Calculations with PBE in VASP 6.6.1 are used to determine the thickness of a film with (111) faces at which LuGa3 (Cu3Au type) has a density of states near the Fermi level of 0.57 states/eV per atom, within 0.01 states/eV per atom. Runs can be carried out at 4.9, 7.3, 9.8 and 12.2 Å, and at no other settings.

Starting at 7.3 Å, the calculation returns 0.53 states/eV per atom.

Because the value falls short of the target and one run gives no direction, the next calculation is made at 12.2 Å, with the result 0.40 states/eV per atom.

Because the last change led away from the target, the next setting, 4.9 Å, lies on the other side. It gives 0.57 states/eV per atom.

That value is acceptable, and the search is complete.